### Finding a given maximum atomic spin moment among crystals of space group Cmmm

Goal: a maximum atomic spin moment of 1.041 μB, within 0.080 μB, among 11 crystals of space group Cmmm. Method r2SCAN, program GPAW, one crystal per run. Known values of mean nearest-neighbour distance from previous calculations, per candidate:

```
candidate,mean nearest-neighbour distance (Å)
Nb3VO8,2.00
ZnFe5,2.49
GaFe5,2.50
InFe5,2.52
Nb3MoO8,2.00
GaFeCo2,2.45
Li2CoCl4,2.46
Ta2CuO6,1.95
Fe2Ni9Pt,2.47
Ta2NiO6,1.95
VCdO3,1.89
```

Earlier results for crystals of space group Cmmm show that a larger mean nearest-neighbour distance mostly goes with a larger maximum atomic spin moment. This guides the choice of candidates here.

Start with GaFe5: 2.810 μB.

Above target, so smaller mean nearest-neighbour distance next: VCdO3, mean nearest-neighbour distance 1.89 Å, gives 1.053 μB.

Result for VCdO3: 1.053 μB. Within tolerance. Search ends.